In-plane stress of ScGaO3 (R3c) as a function of biaxial strain in the (0001) plane

At which biaxial strain in the (0001) plane does the in-plane stress of ScGaO3 (R3c) equal −3.9 GPa, within 0.8 GPa? The question is answered by PET-MAD-S 1.6+D3(BJ) calculations in UPET 0.3.1. The setting can take only the values -2, -1, +1 and +2 %, and no others are available for calculation.

Starting at +2 %, the calculation gives 7.8 GPa. At this stage the result was too high. It is known that more stretching needs more tensile stress. Accordingly, the search moved to −1 %, where the calculated value was −4.2 GPa. This satisfies the tolerance. In total the search comprised two runs. An interpolation between the runs gives about −0.92 % for exactly −3.9 GPa.